Locating the biaxial strain in the (100) plane at which MnN (I4/mmm) attains a required density

We sought the biaxial strain in the (100) plane at which the density of MnN (I4/mmm) reaches 6.932 g/cm³, within 0.020 g/cm³, using PET-OMat-S calculations in UPET. Runs are available at -2, -1, 0, +1 and +2 % and at no other settings.

At 0 %, the calculated value is 6.827 g/cm³.

Because stretching a crystal usually lowers its density, a result that is too low points towards -2 %. The calculation at that setting gives 7.035 g/cm³.

The last two values, joined by a straight line, point to about -1.0 %. Since -1 % is the closest available setting, it was used next and gives 6.937 g/cm³.

This meets the target within the tolerance, and the search is therefore complete.